How I picked one of the crystals that contain oxygen for its elastic constant C44

I wanted to find, among 12 crystals that contain oxygen, one with an elastic constant C44 of 123.6 GPa give or take 4.0 GPa. Each candidate was calculated in turn with PBE in Quantum ESPRESSO 7.5. For each candidate, the volume per atom is known from earlier calculations and is shown below.

| candidate | volume per atom (Å³) |
|---|---|
| Sc2GaInO6 (P-3m1) | 12.5 |
| LiAgO (P4/mmm) | 12.4 |
| La2O3 (P-3m1) | 16.7 |
| Na2NbSbO6 (Fm-3m) | 12.4 |
| ZrSnPb2O6 (P4/mmm) | 14.4 |
| MgO (rock salt) | 9.6 |
| ZnO (zinc blende) | 12.3 |
| K2O (antifluorite) | 22.4 |
| AlGaIn2O6 (P-6m2) | 11.6 |
| SrSnO3 (cubic perovskite) | 13.9 |
| MgSiO3 (R3c) | 8.6 |
| SiGeO4 (I-4) | 15.8 |

Earlier results for crystals that contain oxygen suggest that the elastic constant C44 is mostly lower when the volume per atom is larger. That guided my choice.

I began with SrSnO3. Its elastic constant C44 comes out at 80.6 GPa. To bring the value up, MgSiO3 is chosen for its smaller volume per atom (8.6 Å³). Result: 124.0 GPa. That matches 123.6 GPa, so this is the crystal I was after, found in two runs.